The maximum zone-centre vibration frequency of Ta2PtWSi4 (Pm) should come to 388.7 cm⁻¹, within 5.0 cm⁻¹. The question is which share of Si replaced by Ge achieves this. Runs with PET-OMat-S in UPET 0.3.1 are used to find out. Only 25, 50, 75 and 100 % can be used. Other settings are not available for runs.

The opening run uses 50 %. It yields 400.2 cm⁻¹.

The value is too high. With only one run, the right direction is unclear. The second run, at 75 %, gives 386.8 cm⁻¹.

That is close enough to 388.7 cm⁻¹. No further runs are needed.